The question was what strain along [001] under uniaxial stress brings the uniaxial stress of TiRh (P4/mmm) to -0.863 GPa, give or take 0.400 GPa. I searched for the answer with r2SCAN in VASP. The settings available to me are -3, -1.5, +1.5 and +3 %, and nothing in between.

I began with +3 %, which gave 5.452 GPa. The value so far was too high. Since more stretching needs more tensile stress, I knew which side to go to, and the next run at +1.5 % gave 2.551 GPa. A straight line through the last two runs reaches the target at about -0.3 %. The nearest setting I could use was -1.5 %, and it gave -1.141 GPa. This meets the target of -0.863 GPa within the tolerance, and I ended the search after three runs.

Listed in the order I made them, these are all the runs mentioned above.

| strain (%) | uniaxial stress (GPa) |
|---|---|
| 3 | 5.452 |
| 1.5 | 2.551 |
| -1.5 | -1.141 |